**Searching among crystals that contain indium for a target bulk modulus**

We search 14 crystals that contain indium for one with a bulk modulus of 164.3 GPa to within 6.0 GPa. Candidates are calculated one after another using MACE-MPA-0 in MACE 0.3.16.

Earlier calculations provide the formation energy for every candidate. These values are collected below.

```
candidate	structure	formation energy (eV/atom)
Al2In2SbP3	Pm	-0.261
In4Sb3As	P-43m	-0.141
AlIn2BSb4	P-4m2	0.121
Sc4InN5	R-3m	-1.499
In3SbPN	Imm2	0.062
AlInO3	R-3	-2.394
InAuS2	R-3m	-0.378
ScAl2InN4	Pm	-1.086
In3Te2S	P-3m1	-0.326
AlInSn2O6	R3	-1.861
Ga2InAsP2	P3m1	-0.318
Al4In3As6P	Cm	-0.376
AlIn2Sb3	P3m1	-0.120
InBAsP	I2_12_12_1	0.071
```

Earlier results for crystals that contain indium show that those with a higher formation energy mostly have a lower bulk modulus. This tendency guides the choice among the candidates.

We start with InBAsP, which gives 67.4 GPa. This is too low, so a crystal with a lower formation energy comes next: Sc4InN5, whose formation energy is −1.499 eV/atom. It gives 183.3 GPa. From the last two results, a linear estimate suggests a formation energy of about −1.242 eV/atom. We therefore calculate ScAl2InN4, whose formation energy of −1.086 eV/atom is the closest left, and obtain 147.4 GPa. For the wanted crystal, the guiding rule and the computed results point to a formation energy in the range from −1.499 eV/atom to −1.086 eV/atom. None of the candidates not yet tried lies within that range, and so the search stops after the three runs. The nearest value we obtained was 147.4 GPa, for ScAl2InN4.